The aim of this numerical experiment is to find, among 11 crystals of three elements, one whose maximum zone-centre phonon frequency without LO shift is 623.53 cm⁻¹ within 30.00 cm⁻¹. The maximum zone-centre phonon frequency without LO shift is calculated with LDA in Quantum ESPRESSO, one candidate at a time.

The table below gives the known mean atomic mass of all candidates.

| candidate | structure | mean atomic mass (u) |
|---|---|---|
| NbCoSb | half-Heusler | 91.20 |
| Zn4WO7 | F-43m | 46.45 |
| HfGaPd2 | Heusler | 115.26 |
| Sr2IBr3 | P-6m2 | 90.31 |
| ZrMoN2 | P-6m2 | 53.80 |
| Mn3RhN | Pm-3m | 56.35 |
| In3BN4 | P3m1 | 51.41 |
| Zn2SeS | P3m1 | 60.45 |
| ZrHfO4 | Pmmn | 55.62 |
| BaZrO3 | cubic perovskite | 55.31 |
| NbRuSi | half-Heusler | 74.02 |

The choice of candidate follows a trend seen in earlier results for crystals of three elements: where the mean atomic mass is higher, the maximum zone-centre phonon frequency without LO shift is mostly lower. The calculation for ZrHfO4, the first candidate, yields 673.62 cm⁻¹. The result is above the target, so we continue with Mn3RhN, a candidate with a higher mean atomic mass (56.35 u), and obtain 620.06 cm⁻¹. That agrees with the target of 623.53 cm⁻¹ closely enough, so this is the crystal in question, and the search stops.